## Selecting crystals of space group Pm-3m by maximum zone-centre phonon frequency without LO shift

Target: a maximum zone-centre phonon frequency without LO shift of 218.2 cm⁻¹ (within 20.0 cm⁻¹) among 15 crystals of space group Pm-3m. Candidates are calculated one at a time with MACE-MPA-0 using MACE 0.3.16. Earlier calculations provide the volume per atom for all candidates, as shown here.

```
candidate,volume per atom (Å³)
Ti3AlSi,19.03
Ti3InC,15.11
Ba3GaO,32.73
LaRh3B,15.69
Hf3TaC4,12.16
Sr3ZnO,27.89
LiNi3C,10.60
Nb15Ga,17.98
TiIn3N4,12.41
Gd3InN,23.16
Hf3NbO8,10.82
TiNb3N4,10.66
Li3InB,16.32
ZnFe3N,10.73
Sc4C3N,12.59
```

The candidates are crystals of space group Pm-3m. Earlier results for crystals of space group Pm-3m indicate that a larger volume per atom mostly comes with a lower maximum zone-centre phonon frequency without LO shift, and this guides which candidate is tried.

A first calculation for TiNb3N4 yields 450.9 cm⁻¹.

This is too high, so a crystal with a larger volume per atom is next: Nb15Ga, with 17.98 Å³. It gives 210.8 cm⁻¹.

With this result the crystal meets the target of 218.2 cm⁻¹, after two runs in all.